Identifying which of the crystals that contain nitrogen meets a set effective hole mass

Calculations with r2SCAN in VASP 6.6.1 were run on one candidate at a time to find which of 10 crystals that contain nitrogen had an effective hole mass of 0.458 mₑ, within 0.010 mₑ. For each candidate, minimum direct gap was available from earlier calculations and is shown here.

| candidate | structure | minimum direct gap (eV) |
|---|---|---|
| Hf2SN2 | P-3m1 | 2.3 |
| Ta3NbN4 | C2 | 0.9 |
| GaAl3N4 | P-43m | 4.0 |
| Al2GaN3 | I4/mmm | 4.2 |
| ScAl3Ga2N6 | C2/m | 3.5 |
| La2HfN2O2 | P-6m2 | 1.8 |
| YScIn2N4 | Cm | 1.7 |
| Sc3InN4 | P2_1/m | 1.3 |
| YGa2BN4 | P3m1 | 2.1 |
| AlGa3In2N6 | P31m | 1.7 |

In earlier results for crystals that contain nitrogen, a larger effective hole mass was mostly found where the minimum direct gap was larger. This trend guided the search.

The search began with YScIn2N4, whose effective hole mass came out as 0.572 mₑ. Since the last result exceeded the target, Ta3NbN4 was tried next, as its minimum direct gap of 0.9 eV was smaller. It gave 0.185 mₑ. Being too low, the value called for a crystal with a larger minimum direct gap. Sc3InN4, at 1.3 eV, was chosen and gave 0.553 mₑ. The search ended without a match. Based on the results so far and the rule that guided the search, the wanted crystal was expected to have a minimum direct gap between 0.9 eV and 1.3 eV, but none of the untried candidates fell in that range. The closest result was that of Sc3InN4, at 0.553 mₑ.